# Crystals that contain gallium: selection by mean nearest-neighbour distance

The aim was to find which of 16 crystals that contain gallium had a mean nearest-neighbour distance of 2.58 Å, within 0.02 Å. The mean nearest-neighbour distance was calculated with PET-MAD-S 1.6+D3(BJ) in UPET for one candidate at a time. For all candidates, the mean atomic mass was available beforehand. The values are listed below.

```
candidate             mean atomic mass (u)
Ga3TeSe2 (Cm)                        82.45
HfGaP2F (P-6m2)                      65.83
GaCuSe2 (I-42d)                      72.80
Al2Ga2As3N (Amm2)                    54.02
LiGaTeS (R3m)                        59.08
Ga3In2As5 (R3m)                      81.34
ScAl2Ga3As6 (P3m1)                   63.14
GaN (wurtzite)                       41.87
LiGa2AgTe4 (I-4)                     95.58
Al5GaAs6 (Pm)                        54.51
GaAlP2 (Pmc2_1)                      39.66
ScGaInN3 (P3m1)                      45.25
Ga4SbAs2P (Cm)                       72.68
Ga6Cu2AsP3Te4 (Fmm2)                 76.48
GaIn5As6 (P-4m2)                     91.11
GaInTe2 (Pm)                        109.94
```

Among crystals that contain gallium, a higher mean atomic mass had been found mostly to go with a larger mean nearest-neighbour distance in earlier results. The search made use of this trend. For LiGa2AgTe4, the first candidate, the calculated mean nearest-neighbour distance was 2.65 Å. The value lay above the target, so the search moved to a lower mean atomic mass. For GaIn5As6, with 91.11 u, the calculation gave 2.59 Å. The value agreed with the target of 2.58 Å, so this crystal was taken as the one sought.